## Which of the crystals of space group Pmmn that contain oxygen has the mean nearest-neighbour distance we want?

Among 10 crystals of space group Pmmn that contain oxygen, the aim is one with a mean nearest-neighbour distance of 1.91 Å, give or take 0.01 Å. The mean nearest-neighbour distance is calculated with PET-MAD-S 1.6 in UPET 0.3.1 for one candidate after another. Known values of mean atomic mass for all candidates are collected below.

| candidate | mean atomic mass (u) |
|---|---|
| CaCo2O4 | 31.7 |
| ZrHfO4 | 55.6 |
| MgCo2O4 | 29.5 |
| HfTiO4 | 48.4 |
| MgCu2O3 | 33.2 |
| Nb2O5 | 38.0 |
| Ta2O5 | 63.1 |
| ZrSnO4 | 45.7 |
| CdCo2O4 | 42.0 |
| V2O5 | 26.0 |

A useful pattern holds for crystals of space group Pmmn that contain oxygen in earlier results: a higher mean atomic mass mostly comes with a larger mean nearest-neighbour distance.

1. First up is ZrSnO4, with a result of 2.04 Å.
2. Above the target, then. Next in line is MgCo2O4, chosen for its lower mean atomic mass of 29.5 u, and it gives 1.91 Å.

That matches the target of 1.91 Å, so this crystal is the one sought.